Problem: at which biaxial strain in the (0001) plane does the in-plane stress of GeS (R3m) reach -0.734 GPa, within 0.200 GPa? I answer this with AM05 calculations in SIESTA 5.4.2. Runs are only possible at -1.5, -0.75, +0.75 and +1.5 %.

At -1.5 % I obtain -1.793 GPa. So far the value is too low. From physics, more stretching needs more tensile stress. I therefore continue with -0.75 %, and the result is -0.852 GPa. With this I have met the target of -0.734 GPa after two runs.